Searching among crystals that contain rhenium for a given density

Which of 12 crystals that contain rhenium has a density of 9.9 g/cm³, within 0.5 g/cm³? To answer this, we calculate the density of one candidate after another with PET-MAD-S 1.6 in UPET 0.3.1.

We have at our disposal the mean atomic mass of each candidate, listed in the table below.

| candidate | structure | mean atomic mass (u) |
|---|---|---|
| ZrHf3Re8 | P3m1 | 176 |
| ZrRe2 | P6_3/mmc | 155 |
| PtReTe2S2 | Imm2 | 117 |
| Y2Re4SiGeC2 | Amm2 | 105 |
| ReO3 | ReO3 type | 59 |
| TaReMo2P4 | Pmm2 | 85 |
| ReWMo2O12 | Imm2 | 47 |
| RbReN2F2 | C2/c | 56 |
| ReW3 | P2/m | 184 |
| TaReSi4 | C2/m | 80 |
| TaVRe2 | P2/m | 151 |
| ReMoTe2S2 | Imm2 | 100 |

The choice is guided by a tendency seen in earlier results for crystals that contain rhenium: a higher mean atomic mass mostly goes with a higher density.

1. The first calculation, for ZrRe2, yields a density of 14.7 g/cm³.
2. The value lies above the target, which points to a crystal with a lower mean atomic mass. For Y2Re4SiGeC2, with 105 u, the result is 11.1 g/cm³.
3. The last two results suggest, on a straight line, a mean atomic mass of about 88 u. We therefore calculate TaReMo2P4, whose mean atomic mass of 85 u is the closest remaining, and obtain 9.7 g/cm³.

The result matches the target of 9.9 g/cm³ within the tolerance, so this is the crystal we were looking for.